Searching crystals that contain palladium for a wanted Debye temperature

The search runs over 14 crystals that contain palladium. The target Debye temperature is 280 K, within 9 K. One candidate at a time gets a PET-OMat-S calculation in UPET. We start from what earlier calculations give us. That is the volume per atom of every candidate, listed below.

```
candidate   structure  volume per atom (Å³)
HfNiPd2Si4         Pm                15.149
CoNiPd           P3m1                12.529
NiPd3Si8        Pm-3m                15.583
Pd4SiGe        P4/mmm                16.307
FeNi6Pd        P4/mmm                11.495
TiPdTe2S2        P2/m                23.119
Li2Pd7Pt7          Cm                15.004
NbPdSi2          Pmma                15.301
Mn2Ni4PdPt       Pmm2                12.586
CoPdGe         P4/nmm                13.857
Zr2Pd          I4/mmm                20.133
CoPdPtW          Pmmm                14.251
PdMoSi2        P4/mmm                14.172
Cu2AuPdSn2       I4mm                17.957
```

We can lean on earlier results for crystals that contain palladium. In those, the Debye temperature is mostly lower where the volume per atom is larger. So we pick candidates with that in mind.

Take HfNiPd2Si4 first. It gives 316 K.

The value is above the target. Next comes a crystal with a larger volume per atom: Pd4SiGe, at 16.307 Å³. Its result is 282 K.

This is close enough to 280 K. So this crystal is the one we wanted.